Which of 13 crystals of space group Fm-3m has a volume per atom of 24.9 Å³, within 0.7 Å³? The volume per atom is calculated with r2SCAN in the unnamed plane-wave code, one candidate at a time. As a guide, the following table gives the mean atomic mass of each crystal, already known.

```
candidate  mean atomic mass (u)
Rb2KAsF6                  39.89
HfTl2F6                   77.92
CoSi2                     38.37
Mg2FeH6                   12.28
Cs2SnI6                  127.33
WGe2                     109.70
AlNi3                     50.77
Li3Sb                     35.65
Rb2TlRhF6                 59.22
Rb3AsF6                   44.53
WB3                       54.07
Sn3Se                    108.78
Si3Sn                     50.74
```

The choice of candidates is guided by a trend seen in earlier results for crystals of space group Fm-3m, in which a higher mean atomic mass is mostly accompanied by a larger volume per atom. The search starts with Li3Sb, which gives 17.5 Å³. The last result lies below the target, which points to a crystal with a higher mean atomic mass. Rb2TlRhF6, at 59.22 u, produces 18.8 Å³. Too low, then. Moving to a higher mean atomic mass leads to HfTl2F6 (77.92 u), for which the calculation returns 18.5 Å³. The result for HfTl2F6 moved away from the target, against the rule of thumb, so the mean atomic mass is evidently not all that counts. The search continues. With the value below the target, Sn3Se is chosen for its higher mean atomic mass of 108.78 u. Its result is 25.4 Å³. This is the crystal the search was meant to find, and it took four runs to reach it.